### Finding the thickness of a film with (110) faces that gives InP (zinc blende) the wanted minimum direct gap

The question is at which thickness of a film with (110) faces the minimum direct gap of InP (zinc blende) reaches 1.03 eV, within 0.04 eV. We answer it with PBE calculations in VASP 6.6.1. One thing to keep in mind: the structures were relaxed beforehand with a different method, PBEsol. We can only run the calculation at a fixed set of settings, namely 4.2, 8.3, 12.5 and 16.6 Å.

Our first setting is 8.3 Å, and it gives 1.33 eV. That's over the target, and a single run doesn't show the direction. So we try 16.6 Å, and that gives 1.04 eV. This result is within the tolerance, which ends the search.